This search goes through 9 crystals of three elements looking for an effective hole mass of 0.305 mₑ, within 0.040 mₑ. We run vdW-DF-C09 in SIESTA on one candidate at a time. Here is the minimum direct gap of every candidate, as found in earlier calculations.

| candidate | minimum direct gap (eV) |
|---|---|
| Cd4HgTe5 (Cm) | 0.467 |
| CaGe4S5 (I4/mmm) | 0.339 |
| AlGa4P5 (R3m) | 1.690 |
| MgHgO2 (R-3m) | 2.195 |
| Cs2HgS (Heusler) | 1.992 |
| AlPSe4 (I-4) | 1.485 |
| InSb3S6 (R3m) | 0.310 |
| ScAgBr4 (P2/m) | 1.294 |
| Al2TeSe (R3m) | 1.281 |

Earlier results for crystals of three elements show that those with a larger minimum direct gap mostly have a larger effective hole mass. We use this to guide the choice.

Starting with CaGe4S5, we get an effective hole mass of 0.066 mₑ. Too low. Going to a larger minimum direct gap, we tried Cd4HgTe5 (0.467 eV) and got 0.108 mₑ. A straight line through the last two results puts the target at a minimum direct gap of about 1.067 eV. Of the candidates left, Al2TeSe comes closest, with 1.281 eV, and it gives 0.313 mₑ. So this is the crystal we were looking for, and the search ends after three runs.